I ask at which biaxial strain in its plane the band gap of MgPbO2 (single layer) reaches 4.122 eV, within 0.030 eV, and answer it with GLLB-SC calculations in GPAW. The structures used here had been relaxed beforehand with PBEsol, not with the method of the calculations themselves. Calculations can be done at 0, +1, +2 and +4 % and at no other settings.

A first calculation at +2 % yields 3.999 eV. That is too low, and one run does not show which way to go, so I make a second run at +1 %. It gives 4.131 eV. The result falls inside the tolerance, and I stop the search at this point. The runs, interpolated, place the exact value 4.122 eV near +1.07 %.